This entry searches 12 crystals of four elements for a minimum direct gap of 1.02 eV within 0.05 eV. Each candidate is calculated in turn with PBE in VASP 6.6.1.

Earlier calculations provide the volume per atom for all candidates, as shown here.

| candidate | structure | volume per atom (Å³) |
|---|---|---|
| LaBi2BrO4 | P4/mmm | 19.1 |
| RbAgAu6S4 | Cm | 27.7 |
| CsSnIBr2 | P4/mmm | 44.0 |
| HfCdCu2O4 | C2/m | 14.6 |
| RbCdGeAs2 | P-1 | 29.4 |
| SrHgPI | Pmm2 | 35.7 |
| SnPb2TeS2 | I4mm | 30.8 |
| Na2NbSbO6 | P4/mmm | 12.4 |
| YScGaN3 | P3m1 | 12.0 |
| LiAu2SbI6 | P4/m | 38.5 |
| Li2TaNbO6 | C2 | 12.5 |
| Al2GaSbAs2 | Cm | 25.7 |

Earlier results for crystals of four elements show that those with a larger volume per atom mostly have a smaller minimum direct gap. This trend guides the choice of candidates, and it applies only to crystals of four elements. The first candidate is LaBi2BrO4, with a minimum direct gap of 1.71 eV. Above target, so a larger volume per atom is needed. RbAgAu6S4, at 27.7 Å³, gives 1.02 eV. This crystal is the one sought, and the search ends after two runs.